We seek, among 16 crystals of two elements, a crystal with an estimated Vickers hardness of 41.4 GPa. A deviation of 0.6 GPa is accepted. Each candidate is calculated separately with PBEsol, using the unnamed plane-wave code. For each candidate, the mean nearest-neighbour distance has already been calculated. We collect these values here.

\begin{tabular}{lrr}
\hline
candidate & structure & mean nearest-neighbour distance (Å) \\
\hline
Si7Ge5 & P3m1 & 2.3819 \\
Si4C & C2/m & 2.0251 \\
SiGe & wurtzite & 2.3938 \\
SiGe5 & P-3m1 & 2.4245 \\
GaN & wurtzite & 1.9457 \\
Si4Sn & C2/m & 2.3892 \\
AlAs & wurtzite & 2.4546 \\
SiSn & R-3m & 2.5397 \\
Si7C & Pm & 2.1296 \\
Si2Sn & Cm & 2.4305 \\
Si7Ge & P-43m & 2.3599 \\
SiGe & Imm2 & 2.3868 \\
SiC4 & R-3m & 1.6047 \\
GaP & zinc blende & 2.3550 \\
Si3N4 & I-43d & 1.7471 \\
Ge3N4 & I-43d & 1.8493 \\
\hline
\end{tabular}

Earlier results for crystals of two elements show a pattern. Those with a larger mean nearest-neighbour distance mostly have a lower estimated Vickers hardness. This guides the choice of candidates.

The starting candidate is GaN. The value obtained is 16.2 GPa.

This is too low. The next candidate should have a smaller mean nearest-neighbour distance. We take SiC4, with a mean nearest-neighbour distance of 1.6047 Å. It gives 41.0 GPa.

The result matches the target of 41.4 GPa. This crystal is the one sought.